To find the share of S replaced by Te at which the lattice parameter b of WMoSeS3 (single layer) comes to 5.6859 Å within 0.0200 Å, we ran PBEsol calculations in GPAW 26.7.0. Calculations could be set up at 0, 33.3, 66.7 and 100 % and at no other settings.

The first run, at 0 %, gave 5.4929 Å. After the first run at the end of the range gave too low a value, the only settings left were on one side of it. We ran 33.3 % next. The result was 5.6312 Å. The last step went the right way but not far enough, so the next run was at 100 %, further on. It gave 5.9373 Å. The target was bracketed by 33.3 % and 100 %. We ran 66.7 % next, between the two, and obtained 5.7449 Å. We found no setting that hit 5.6859 Å within the tolerance. The neighbouring settings 33.3 % and 66.7 % fell on either side of it, and the closer result came from 33.3 %, at 5.6312 Å. A straight line through both results crossed the target near 49 %.